The aim is to find the strain along [0001] under uniaxial stress at which the volume per atom of LiAgCl2 (R-3m) reaches 19.183 Å³, to within 0.006 Å³. Calculations with PET-MAD-S 1.6 in UPET 0.3.1 are used for this. The available settings are limited to -3, -2, -1 and 0 %.

At 0 %, the first result is 19.303 Å³. So far the value is too high. It is known that stretching a crystal usually gives it more volume. Accordingly, −2 % is tried next and gives 19.222 Å³. A straight line through the last two runs reaches the target at about −3.0 %. The nearest available setting is −3 %, which gives 19.182 Å³. That is close enough to 19.183 Å³, and the search finishes here.